Finding the share of Al replaced by In that gives YAl3N4 (Cmmm) a target band gap

At which share of Al replaced by In does the band gap of YAl3N4 (Cmmm) reach 0.79 eV, within 0.09 eV? Calculations with PBE in FLEUR MaX-R8.1 answer this. Only the settings 0, 33.3, 66.7 and 100 % are available for the runs, so the answer has to be one of these.

At 100 %, the first calculation gives 0.00 eV.
Next comes 33.3 %, which gives 0.78 eV. It is chosen because the first run, made at the extreme setting, gave a value that was too low, so only settings on the opposite side are left to try.
This is within the tolerance of the target, so the search ends here.